Search over biaxial strain in the (110) plane for a set density of GaAs (zinc blende)

At what biaxial strain in the (110) plane does the density of GaAs (zinc blende) reach 5.146 g/cm³, within 0.020 g/cm³? To be settled by PBEsol calculations in VASP. Only -2, -1, 0, +1 and +2 % can be run, and nothing else is available.

Began at 0 % and got 5.296 g/cm³.
+1 % next, because the value is too high and stretching a crystal usually lowers its density. Result: 5.219 g/cm³.
Drawing a straight line through the last two points puts the target near +1.9 %. The closest setting on offer is +2 %. Result: 5.141 g/cm³.
Inside the tolerance, so search finished. Total: three runs.

All runs described above are listed below in the order in which they were made.

| strain (%) | density (g/cm³) |
|---|---|
| 0 | 5.296 |
| 1 | 5.219 |
| 2 | 5.141 |